The task is to pick out, from 8 crystals of space group R3, one that has a density of 7.11 g/cm³ within 0.20 g/cm³. We calculate the density for a single candidate at a time with SCAN, run in GPAW. To guide the search, we use the mean atomic mass, which is already known for every candidate and is listed in the following table.

| candidate | mean atomic mass (u) |
|---|---|
| CsKSnH6O6 | 26 |
| CsKPbH6O6 | 32 |
| ZnCdSn2O6 | 51 |
| MgCdSn2O6 | 47 |
| CsKHfH6O6 | 30 |
| Ru4SiPb3 | 132 |
| Ru4SiGe3 | 81 |
| CsKGeH6O6 | 23 |

For crystals of space group R3, earlier results suggest that a higher mean atomic mass usually goes together with a higher density. This gives us a useful hint about which candidate to try next. We begin with CsKPbH6O6, whose density comes out as 4.45 g/cm³. Since the result is too low, the next candidate should have a higher mean atomic mass. ZnCdSn2O6, at 51 u, gives 7.04 g/cm³. So this is the crystal we were looking for, with a result close enough to 7.11 g/cm³. The search took two runs.